This search determines the share of Se replaced by S that gives Li2Se (antifluorite) a volume per atom of 17.332 Å³ within 0.100 Å³. Each run is a MACE-MPA-0 calculation in MACE. Only the following settings can be computed: 0, 25, 50, 75 and 100 %.

A first run at 50 % yields 17.036 Å³.

The value is too low. A single run gives no direction, so a second run follows at 0 %, giving 18.451 Å³.

The next run is placed at 25 %, between 0 % and 50 %, whose results enclose the target. It gives 17.743 Å³.

The target of 17.332 Å³ lies between the results for the neighbouring settings 25 % and 50 %. Neither result is within the tolerance, so the search ends without a match. The closest is 50 % at 17.036 Å³, and linear interpolation places the target near 40 %.